Goal: find the strain along [0001] under uniaxial stress at which C (P6_3/mmc) has a maximum zone-centre phonon frequency without LO shift of 1309.39 cm⁻¹, within 0.90 cm⁻¹. We use PBEsol calculations in Quantum ESPRESSO 7.5. Values are available at -0.8, 0, +0.8 and +1.6 %. Other settings have no entries.

The first run, at 0 %, gives 1318.98 cm⁻¹. Too high. A single run gives no direction, so we try +1.6 %. The result is 1307.03 cm⁻¹. Since the target lies between the runs at 0 % and +1.6 %, we try +0.8 %. The result is 1309.20 cm⁻¹. The run at +0.8 % gives 1309.20 cm⁻¹ and meets the target of 1309.39 cm⁻¹. It took three runs in all. For exactly 1309.39 cm⁻¹, interpolation between the runs gives about +0.784 %.

Each run described above appears in the table below, in order.

| strain (%) | max. phonon at Γ, no LO shift (cm⁻¹) |
|---|---|
| 0 | 1318.98 |
| 1.6 | 1307.03 |
| 0.8 | 1309.20 |